## Setting the lattice parameter c of ZnO (wurtzite) by varying the share of Zn replaced by Cd

The aim here is to find the share of Zn replaced by Cd at which the lattice parameter c of ZnO (wurtzite) comes to 5.5947 Å, within 0.0100 Å. Each step is an r2SCAN calculation run in the unnamed plane-wave code. Since calculations could be done at 0, 33.3, 66.7, 83.3 and 100 % only, the question must be answered among these values.

We begin at 100 % and obtain 5.6270 Å. Starting from the end of the range gave a value that was too high. That leaves settings on one side only. With 66.7 % the result is 5.4565 Å.

The target lies between the results at 66.7 % and 100 %, so the next run is at 83.3 %, between the two. It gives 5.6013 Å. We have thus reached 5.5947 Å within the tolerance, and the search finishes here.

The complete sequence of runs is set out in the following table.

```
share replaced (%)   c (Å)
100                 5.6270
66.7                5.4565
83.3                5.6013
```